Here we search 11 point defects in crystals that contain sulfur for one with a change in volume per atom of 0.9 %, accepting a deviation of 0.2 %. The calculations, made one candidate at a time, use PBE+D3(BJ) in GPAW.

The table below lists the distance to the site's neighbours of each candidate, as known from earlier calculations.

```
candidate  crystal structure                      defect  mean distance to neighbours (Å)
WTeS                   P-6m2  Bi-doped, cell of 24 atoms                           2.8723
Al4TeSeS2               P3m1  Cl-doped, cell of 32 atoms                           2.6267
TaNbW2S8                Pmm2                    12.5% Bi                           3.0143
PtSnS4                  P2/m  Al-doped, cell of 24 atoms                           2.4283
TiS2               CdI2 type  Al-doped, cell of 27 atoms                           2.3969
Mo3SeS5                   Cm                    6.67% Cl                           2.4905
As2S3                   C2/m  Si-doped, cell of 30 atoms                           2.3369
W3MoS8                  Pmm2  Sb-doped, cell of 24 atoms                           2.7676
TaMoS4                 P-6m2  In-doped, cell of 24 atoms                           2.5734
TaMoSe2S2               P3m1  Cl-doped, cell of 24 atoms                           2.4818
Sn3Se5S                 P3m1  Sb-doped, cell of 36 atoms                           2.7606
```

To choose among the candidates, we can draw on earlier results for point defects in crystals that contain sulfur. In these, crystals with a larger distance to the site's neighbours mostly have a larger change in volume per atom.

To begin with, we calculate Cl-doped TaMoSe2S2 and find a change in volume per atom of −1.6 %. This is too low, so we next choose a crystal with a larger distance to the site's neighbours: Sb-doped Sn3Se5S, whose distance to the site's neighbours is 2.7606 Å. It gives −0.3 %. The result lies below the target. We therefore turn to Sb-doped W3MoS8, which has a larger distance to the site's neighbours of 2.7676 Å, and obtain 2.4 %. In summary, the search closes without a result. The results so far and the guiding rule point to a distance to the site's neighbours between 2.7606 Å and 2.7676 Å, but no untried candidate lies in that range. Across three runs, the closest value was −0.3 %, obtained for Sb-doped Sn3Se5S.